# Reaching a target mean nearest-neighbour distance in Zr3Ti2N5 (C2/m) by varying the shear strain between [001] and [010]

The aim is to find the shear strain between [001] and [010] at which the mean nearest-neighbour distance of Zr3Ti2N5 (C2/m) reaches 2.1881 Å, within 0.0007 Å. Calculations with MACE-MPA-0 in MACE are used to answer this. Only the settings 0, +2.25, +4.5 and +6.75 % were available for the runs.

At 0 %, the first calculation gives a value of 2.1898 Å. The opening run sat at one end of the available settings, and the value it produced was too high. The remaining candidates all lie on one side, so +4.5 % comes next. Its result is 2.1793 Å. The runs at 0 % and +4.5 % lie on either side of the target, so +2.25 % is calculated next. This gives 2.1881 Å. This meets the target of 2.1881 Å within the tolerance, so the search stops after three runs.